### Crystals of space group I4/mmm: identification of a crystal with a target linear thermal expansion coefficient at 300 K

Target: a linear thermal expansion coefficient at 300 K of 17.73 ×10⁻⁶/K, within 0.80 ×10⁻⁶/K. Candidates: 9 crystals of space group I4/mmm. Method: PET-OMAD-S in UPET 0.3.1, one candidate per run. Values of bulk modulus for each candidate, from earlier calculations, are listed below.

| candidate | bulk modulus (GPa) |
|---|---|
| K2HgO2 | 31 |
| Sc3GaN4 | 200 |
| LaNi2P2 | 120 |
| Al4Cu | 84 |
| Ti2VC3 | 252 |
| SrCd2Si2 | 60 |
| Zr2TiC3 | 218 |
| BePd2 | 184 |
| KCu2Se2 | 38 |

Among crystals of space group I4/mmm, a higher bulk modulus has mostly been found together with a smaller linear thermal expansion coefficient at 300 K in earlier results. This trend is used to select candidates.

1. KCu2Se2 is calculated first and gives 28.14 ×10⁻⁶/K.
2. Since the value is above the target, BePd2 is chosen next for its higher bulk modulus of 184 GPa. It yields 11.79 ×10⁻⁶/K.
3. Fitting a straight line to the last two points, the target corresponds to a bulk modulus near 131 GPa. LaNi2P2, at 120 GPa, is the nearest candidate left and yields 17.78 ×10⁻⁶/K.

This crystal is the one sought, and the search ends.